Among 11 crystals that contain tin, one with an effective electron mass of 0.36 mₑ within 0.03 mₑ is sought. Candidates are calculated one after the other with PBE using GPAW. Structural relaxation had been carried out beforehand with PBEsol, and the resulting structures were used without further change. Previous calculations have established the band gap of each candidate. The table below presents these values.

| candidate | structure | band gap (eV) |
|---|---|---|
| BaHf2SnO6 | Pmm2 | 3.23 |
| Na2MoSnO6 | R-3 | 2.34 |
| SnPb3F8 | Pm-3m | 3.53 |
| SnPbO3 | cubic perovskite | 1.52 |
| SiGeSnCO8 | Imm2 | 2.12 |
| GeSnSeS | Pmc2_1 | 0.66 |
| ZnAl2SnN4 | Pm | 0.82 |
| InSnBr3 | Pnma | 1.79 |
| TiSnSe4O12 | P-1 | 2.70 |
| CdSnO3 | R-3 | 1.16 |
| Si2SnC3 | Imm2 | 1.05 |

The choice of candidates draws on earlier results for crystals that contain tin, which indicate that a larger band gap mostly goes together with a larger effective electron mass. The calculation for Si2SnC3, taken first, gives 0.28 mₑ. This value is too low, so a crystal with a larger band gap is considered next: CdSnO3, whose band gap is 1.16 eV. It gives 0.17 mₑ. The value obtained for CdSnO3 moved in the wrong direction, indicating that the band gap is not all that governs the result. Since the result falls short of the target, the next candidate is chosen with a larger band gap. This is SnPbO3, with a band gap of 1.52 eV, and its calculation yields 0.25 mₑ. A straight line through the last two results places the target at a band gap of about 2.02 eV. Of the remaining candidates, SiGeSnCO8 comes nearest, with 2.12 eV, and it gives 0.38 mₑ. With this result, the crystal sought has been found, the target of 0.36 mₑ having been met after four runs.